Which of 12 crystals of space group Imm2 that contain oxygen has a band gap of 2.035 eV, within 0.200 eV? Band gap is calculated one candidate at a time with LDA in SIESTA. The input structures are PBE relaxed structures. The candidates, with mean atomic mass as already known:

```
candidate,mean atomic mass (u)
BaCaRu2O6,47.6
SrHfAl2O6,41.6
BaHfAl2O6,46.6
BaSrRu2O6,52.3
LiAgPdO2,50.6
BaRu2PbO6,64.3
BaZrAl2O6,37.9
MgCdSn2O4,54.8
SiGeSn2O8,38.8
BaTiAl2O6,33.5
CdCuSn2O4,59.7
BaAl2SnO6,40.6
```

For crystals of space group Imm2 that contain oxygen, earlier results link a higher mean atomic mass mostly to a smaller band gap, which guides the next choice.

First candidate: BaRu2PbO6, band gap 0.000 eV.

That is too low, so the next candidate has a lower mean atomic mass: BaSrRu2O6, with 52.3 u. It gives 0.000 eV.

The result is too low, so SiGeSn2O8 follows, its mean atomic mass lower at 38.8 u. Result 1.080 eV.

The value lies below the target, and a candidate with a lower mean atomic mass is taken: BaTiAl2O6 (33.5 u), which gives 2.034 eV.

This crystal meets the target of 2.035 eV within tolerance. Search ends.